Thickness of a film with (10-10) faces required for a given electron affinity of InP (wurtzite)

Target: an electron affinity of 4.10 eV for InP (wurtzite), within 0.04 eV. Variable: thickness of a film with (10-10) faces. Method: PBE+D3(BJ) in GPAW 26.7.0. Before these calculations, all structures had been relaxed with PBE. Runs are possible only at the following settings: 3.6, 7.3, 10.9 and 14.6 Å.

At 14.6 Å, the first calculation yields 4.20 eV. Because the starting setting lies at the edge of the range and its result is too high, the remaining settings all lie on one side. Of these, 10.9 Å is run next and yields 4.09 eV. This is within the tolerance of the target, and the search stops after two runs.